Let me now determine at which pressure the lattice parameter c of V2Cu3Ir3 (P-4m2) equals 7.484 Å to within 0.007 Å. I calculate it with PBEsol, running GPAW 26.7.0. For this question I work with the settings 0, 5, 10, 15 and 20 GPa only, because those are the ones at which a run can be done.

I begin at 0 GPa, which gives 7.543 Å. The current result is too high. I use the fact that pressure usually shortens the lattice parameters, so 10 GPa is the natural next step. It gives 7.483 Å. This is close enough to the target of 7.484 Å, and the search ends after two runs.